For TiO2 (I4_1/amd), we search for the biaxial strain in the (001) plane that yields a volume per atom of 11.210 Å³ within 0.020 Å³, running PBEsol calculations in VASP. We restrict the runs to -3, -1.5, 0, +1.5 and +3 %, and no intermediate settings are computed.

We begin at 0 % and obtain 11.347 Å³. The value so far is too high. Since stretching a crystal usually gives it more volume, the search moves to −3 %, which gives 11.221 Å³. This is within the tolerance of the target value, so the search ends.